## Screening crystals that contain zinc by maximum zone-centre phonon frequency without LO shift

The task is to find, among 13 crystals that contain zinc, a crystal with a maximum zone-centre phonon frequency without LO shift of 217.89 cm⁻¹, to within 10.00 cm⁻¹. Each candidate is calculated separately with PET-OMAD-S in UPET.

Earlier calculations give the mean nearest-neighbour distance for every candidate. These values are collected in the following table.

| candidate | structure | mean nearest-neighbour distance (Å) |
|---|---|---|
| LiZn2InSe4 | I-42m | 2.4743 |
| Zn3Au | Cu3Au type | 2.7385 |
| LiZnPd2 | Heusler | 2.5759 |
| Mg3ZnO4 | Pm-3m | 2.1156 |
| ZnHg2PbTe4 | R3m | 2.7923 |
| Zn2CdO3 | P6_3mc | 1.9925 |
| Zn2AlCuS4 | I-42m | 2.2814 |
| MgZnCd2S4 | P3m1 | 2.4192 |
| Ca3Zn4P4 | Immm | 2.5532 |
| Zn2Hg2SeS3 | P3m1 | 2.4173 |
| ZrZnSb2 | R3m | 2.6822 |
| ScZn | CsCl type | 2.8578 |
| Zn2AlAgSe4 | I-42m | 2.4363 |

Earlier results for crystals that contain zinc show that those with a larger mean nearest-neighbour distance mostly have a lower maximum zone-centre phonon frequency without LO shift. This guides the choice of the next candidate.

1. The first candidate is LiZnPd2. Its maximum zone-centre phonon frequency without LO shift comes out as 398.44 cm⁻¹.
2. The result exceeds the target. We pick a crystal with a larger mean nearest-neighbour distance, ScZn at 2.8578 Å, and obtain 201.86 cm⁻¹.
3. A straight line through the last two results puts the target at a mean nearest-neighbour distance of about 2.8348 Å. Of those left, ZnHg2PbTe4 comes nearest (2.7923 Å), and it gives 168.28 cm⁻¹.
4. The result for ZnHg2PbTe4 moved away from the target, against the rule of thumb. The mean nearest-neighbour distance is therefore not all that counts, and the search goes on. We need a higher value and therefore a smaller mean nearest-neighbour distance. The next candidate, ZrZnSb2 (2.6822 Å), yields 220.14 cm⁻¹.

With this result the target of 217.89 cm⁻¹ is met, and the search among the crystals is complete.